### Picking out one of the crystals of space group R-3m by its band gap

Target: a band gap of 4.6 eV, within 0.2 eV, among 9 crystals of space group R-3m. Each candidate is calculated separately with GLLB-SC in GPAW 26.7.0. All structures come from an earlier relaxation with rev-vdW-DF2. Here is the known mean atomic mass for every candidate:

```
candidate  mean atomic mass (u)
ZnCl2                     45.43
Sb2TeSe2                 105.81
GeI2                     108.81
Pb3P2O8                   62.43
PbI2                     153.67
BaSnCl4                   66.31
CaCl2                     36.99
CdSnF4                    51.19
Bi2TeSe2                 140.70
```

Earlier results for crystals of space group R-3m show that those with a higher mean atomic mass mostly have a smaller band gap. That guides which candidate to try.

First candidate: Sb2TeSe2. Its band gap comes out at 0.6 eV. The result is below the target, so the next candidate should have a lower mean atomic mass. CaCl2 has 36.99 u and comes out at 9.0 eV. A linear estimate from the two most recent results suggests a mean atomic mass of approximately 73.04 u. The nearest remaining candidate is BaSnCl4, with 66.31 u, which yields 6.0 eV. Nothing found after three runs. The goal was 4.6 eV, and the results point to a mean atomic mass somewhere between 66.31 u and 105.81 u. No candidate left to try sits in that range. The nearest value came from BaSnCl4, with 6.0 eV.